Search over biaxial strain in the (0001) plane for a target maximum zone-centre phonon frequency without LO shift in AlGaIn2O6 (P-6m2)

Calculations with PBE in VASP 6.6.1 were run to find the biaxial strain in the (0001) plane that brings the maximum zone-centre phonon frequency without LO shift of AlGaIn2O6 (P-6m2) to 694.1 cm⁻¹, within 0.9 cm⁻¹. Calculations can only be run at -4.5, -3, -1.5 and 0 %.

The search begins at -4.5 %, which gives 676.0 cm⁻¹. Because the opening run already used the outermost setting and came out too low, the search could move in one direction only. The next run used -1.5 %, with the result 686.0 cm⁻¹.

According to a straight line through the last two runs, about +0.9 % should meet the target. The run at 0 %, the closest setting, gives 694.5 cm⁻¹. The target of 694.1 cm⁻¹ is met within the tolerance, and no further runs are needed.

Listed in the following table are all runs, in the order they were made.

| strain (%) | max. phonon at Γ, no LO shift (cm⁻¹) |
|---|---|
| -4.5 | 676.0 |
| -1.5 | 686.0 |
| 0 | 694.5 |